## Finding the pressure at which V3Mn3Sn2 (Pm) reaches the wanted lattice parameter c

The task is to find the pressure giving V3Mn3Sn2 (Pm) a lattice parameter c of 5.5056 Å, to within 0.0070 Å. Runs are done with MACE-MPA-0 in MACE 0.3.16. Only the settings 0, 2.5, 5 and 7.5 GPa are available for runs.

Run 1 at 7.5 GPa gives 5.3649 Å. So far the result is too low, and pressure usually shortens the lattice parameters. The search therefore moves to 5 GPa, giving 5.4067 Å. A straight line through the last two results meets the target at about −0.9 GPa, so we run at the nearest available setting, 0 GPa, and get 5.5088 Å. That lies within tolerance of the target of 5.5056 Å. The search ends after three runs.